## Searching boron-doped crystals for a chosen maximum gap near the Fermi level

Here are 15 boron-doped crystals. We want one whose maximum gap near the Fermi level comes to 2.693 eV, within 0.200 eV. Candidates are calculated one after another with r2SCAN in the unnamed code. The following table shows the distance to the site's neighbours of each candidate. These values come from earlier calculations.

```
candidate   crystal structure                     defect  mean distance to neighbours (Å)
Si13Sn                     R3  B-doped, cell of 28 atoms                            2.122
CaC2                     C2/m  B-doped, cell of 24 atoms                            1.362
Si4Ge5Sn                I-4m2  B-doped, cell of 30 atoms                            2.143
Y2Si2O7                  C2/m  B-doped, cell of 33 atoms                            1.488
Ge3N4                    P31c  B-doped, cell of 28 atoms                            1.609
CdCN2                    R-3m  B-doped, cell of 64 atoms                            1.335
CdGeAs2                 I-42d  B-doped, cell of 32 atoms                            2.122
Si6GeSn                 P-42m  B-doped, cell of 32 atoms                            2.086
CsCSN                    Pnma  B-doped, cell of 32 atoms                            1.319
Cu2ZnSnSe4                I-4  B-doped, cell of 32 atoms                            2.127
GaP                  wurtzite  B-doped, cell of 36 atoms                            2.068
MgSiO3                   Cmcm  B-doped, cell of 60 atoms                            1.961
SnC                    P6_3mc  B-doped, cell of 36 atoms                            2.213
ZnSnP2                  I-42d  B-doped, cell of 40 atoms                            2.055
ZnSiP2                  I-42d  B-doped, cell of 32 atoms                            2.031
```

The choice of candidates draws on a trend seen in boron-doped crystals. There, a larger distance to the site's neighbours mostly goes with a smaller maximum gap near the Fermi level.

We start with B-doped Si13Sn. The calculation gives 0.574 eV. The result is too low. The next pick is B-doped Ge3N4, with a smaller distance to the site's neighbours of 1.609 Å. It returns 2.578 eV. That makes this crystal the answer. It took two runs to find it.